Question: at which strain along [111] under uniaxial stress does the volume per atom of Mo (bcc) reach 15.74 Å³, within 0.01 Å³? Calculations with r2SCAN in the unnamed code answer it. Runs can be made only at 0, +1, +2 and +3 %. Settings in between cannot be run.

At 0 %, the first run gives 15.62 Å³. Because stretching a crystal usually gives it more volume and the current value is too low, the next setting to try is +1 %. This yields 15.68 Å³. The last two runs define a straight line. It hits the target near +2.0 %. The run at +2 %, the nearest setting, gives 15.74 Å³. The target was 15.74 Å³. This result is within the tolerance, so the search ends.

For reference, all runs are shown below in order of execution.

| strain (%) | volume per atom (Å³) |
|---|---|
| 0 | 15.62 |
| 1 | 15.68 |
| 2 | 15.74 |